# Adjustment of biaxial strain in the (110) plane for a prescribed density of states near the Fermi level of Rh (fcc)

The biaxial strain in the (110) plane at which the density of states near the Fermi level of Rh (fcc) comes to 1.312 states/eV per atom, within 0.007 states/eV per atom, is sought. Calculations were performed with AM05 in VASP 6.6.1. No settings other than -2, -1, 0, +1 and +2 % were considered in the calculations.

At 0 %, the first run yields 1.279 states/eV per atom. The result lies below the target. To find the direction, a second run is performed at +2 %, which yields 1.358 states/eV per atom.

A linear estimate through the last two results gives about +0.8 %. The closest available setting, +1 %, is used next and yields 1.316 states/eV per atom. The deviation from the target is within the tolerance. The search was therefore closed.